The biaxial strain in the (10-10) plane at which GaN (wurtzite) attains an in-plane stress of 6.766 GPa, within 0.700 GPa, is sought through calculations with Tersoff in LAMMPS. The runs are restricted to -2, -1, +1 and +2 %.

Initially, at +1 %, the value is 3.664 GPa. The result is too low, and because more stretching needs more tensile stress, the correction points toward +2 %. The run there gives 7.160 GPa. The result matches the target of 6.766 GPa within the tolerance, so the search ends after two runs. The exact target of 6.766 GPa corresponds, by interpolation, to about +1.89 %.